A maximum instantaneous d-shell moment of 1.48 μB, to within 0.05 μB, is sought among 8 crystals of space group P4/mmm that contain cobalt. One candidate at a time is calculated with PBEsol+DMFT in w2dynamics. The crystal structures were relaxed beforehand with PBEsol. The DMFT results are for the paramagnetic state at 600 K.

The maximum lasting d-shell moment of each candidate is known from earlier calculations and is listed in the following table.

```
candidate	max. lasting moment of a d shell (μB)
FeCo2Pt	2.3
TiMnCo4Sn2	3.6
Co2NiPt	1.2
FeCo2Ni	2.1
Al5Co4Pt	0.1
GaCo4Ru3	0.4
Fe2CoNi4Pd	2.6
FeCo2Pd	2.4
```

The choice is guided by earlier results for crystals of space group P4/mmm that contain cobalt, in which the maximum instantaneous d-shell moment is mostly larger where the maximum lasting d-shell moment is larger. The first candidate is FeCo2Pd, and its maximum instantaneous d-shell moment comes out as 2.70 μB. Too high a value calls for a smaller maximum lasting d-shell moment, and GaCo4Ru3, with 0.4 μB, is calculated next, yielding 1.56 μB. By a straight line through the last two points, the target lies near a maximum lasting d-shell moment of 0.3 μB. Al5Co4Pt, with 0.1 μB, comes closest and gives 1.32 μB. On the basis of the results obtained and the rule by which the search was guided, the wanted crystal is expected to have a maximum lasting d-shell moment between 0.1 μB and 0.4 μB. No untried candidate falls within this range, and the search is therefore closed without a match. The closest result, 1.56 μB, was obtained for GaCo4Ru3.